We sought, among 14 crystals of three elements, a crystal with a band gap of 5.3 eV to within 0.3 eV. Candidates were calculated one after another with mBJ using VASP. The structures entering these calculations had been optimized with PBEsol.

For all candidates, the mean atomic mass is known in advance, as listed below.

| candidate | structure | mean atomic mass (u) |
|---|---|---|
| Sn4SeS7 | R3m | 64.9 |
| SnPbSe2 | P4/mmm | 121.0 |
| Ca6SnO8 | Fm-3m | 32.5 |
| InAlSb2 | P-4m2 | 96.3 |
| Ga3AlAs4 | P-43m | 67.0 |
| KNbO3 | R3m | 36.0 |
| Ge6TeSe5 | Cm | 79.9 |
| LiTaO3 | R-3 | 47.2 |
| W2MoSi6 | C222 | 70.2 |
| CaSO4 | P6_222 | 22.7 |
| Al5GaAs6 | Pm | 54.5 |
| CsNaF2 | P4/mmm | 48.5 |
| YTaO4 | P2/c | 55.6 |
| Sc3GaN4 | P-6m2 | 32.6 |

Earlier results establish a tendency within crystals of three elements: those with a higher mean atomic mass mostly have a smaller band gap. The candidates were chosen with this in mind.

The search started with SnPbSe2, whose band gap comes out as 0.0 eV. The value lies below the target. The next candidate, W2MoSi6, has a lower mean atomic mass of 70.2 u and gives 0.0 eV. To raise the result, we selected a crystal with a lower mean atomic mass: CaSO4, at 22.7 u. Its calculation yields 8.7 eV. Fitting a straight line to the last two points, the target corresponds to a mean atomic mass near 41.3 u. KNbO3, at 36.0 u, is the nearest candidate left and yields 2.9 eV. A straight line through the two most recent results meets the target at a mean atomic mass near 30.5 u. The nearest remaining candidate, Ca6SnO8 with 32.5 u, gives 5.6 eV. With the tolerance met, this crystal is identified as the one sought.